## Finding the pressure that gives Pb (fcc) a chosen volume per atom

The task: find the pressure at which Pb (fcc) has a volume per atom of 29.109 Å³, within 0.090 Å³. We calculate with MEAM in LAMMPS 22 Jul 2025. Runs are available at 0, 1, 2 and 3 GPa and at no other setting, so the answer must be one of these.

At 3 GPa, our first run yields 28.586 Å³. The last value is too low, and pressure lowers the volume per atom. So we step to 2 GPa, where the calculation returns 29.101 Å³. The result matches 29.109 Å³ within the tolerance, which ends the search.